For FeNi (P4/mmm), we searched for the strain along [100] under uniaxial stress yielding a density of 8.474 g/cm³ within 0.008 g/cm³, with each run calculated at the PET-OMat-S level in UPET. Runs can be carried out only at -0.75, 0, +0.75 and +1.5 %, with no intermediate settings.

The search starts at 0 % with a result of 8.496 g/cm³.

It is known that stretching a crystal usually lowers its density. As the value reached so far is too high, the search moves to the side this points to, where +1.5 % gives 8.423 g/cm³.

From a straight line through the last two points, the target should lie at roughly +0.45 %. The run at +0.75 %, the nearest setting available, yields 8.458 g/cm³.

Neither 0 % nor +0.75 %, which are adjacent among the available settings, brings the result within the tolerance, even though the target of 8.474 g/cm³ lies between their results. The closest is +0.75 %, with 8.458 g/cm³. On a straight line between the two results, the target would be reached at about +0.43 %.